Finding the biaxial strain in the (001) plane that gave NaReO4 (I4_1/a) a set band gap

The question was at which biaxial strain in the (001) plane the band gap of NaReO4 (I4_1/a) came to 3.63 eV, within 0.01 eV. This was answered by WC calculations in SIESTA. Runs were possible only at 0, +1.2, +2.4 and +3.6 %.

Started at 0 %. Result: 3.51 eV.

The result of the first run, made at an end of the range of settings, was too low. That left only the settings on one side. +1.2 % was tried next and gave 3.56 eV.

Fitting a straight line to the last two runs gave about +2.9 %. The closest setting on hand, +2.4 %, was run next and gave 3.61 eV.

Right direction, too short a step. Continued to +3.6 %: 3.66 eV.

Neither +2.4 % nor +3.6 % gave a result within the tolerance, although the target of 3.63 eV fell between them and no setting lay between the two. The nearest result was 3.61 eV, from +2.4 %. Interpolating linearly between them gave an estimate of about +2.9 %.